The task is to find the biaxial strain in the (11-20) plane that brings the volume per atom of BN (wurtzite) to 5.879 Å³. A deviation of up to 0.020 Å³ is accepted. We use PET-OMat-S in UPET 0.3.1. The available settings are -1.6, -0.8, 0, +0.8 and +1.6 %. No others can be used.

The first run, at 0 %, gives 5.962 Å³.

A value that is too high calls for a change of setting. Since stretching a crystal usually gives it more volume, the change went toward −0.8 %. This gave 5.877 Å³.

This matches the target within the tolerance, so the search ends after two runs.

Between the runs, the value should equal 5.879 Å³ at about −0.781 %.